At which biaxial strain in the (11-20) plane does the volume per atom of AlInCdO4 (R3m) reach 12.19 Å³, within 0.02 Å³? Calculations with PBEsol in VASP answer this. Only the values -1.6, -0.8, 0, +0.8 and +1.6 % can be sampled in the calculations.

At 0 %, the first run gives 12.28 Å³. The last value was too high. It is known that stretching a crystal usually gives it more volume. This points to −0.8 % as the next setting. The run gave 12.20 Å³. This result lies close enough to the target of 12.19 Å³. The search stops after two runs.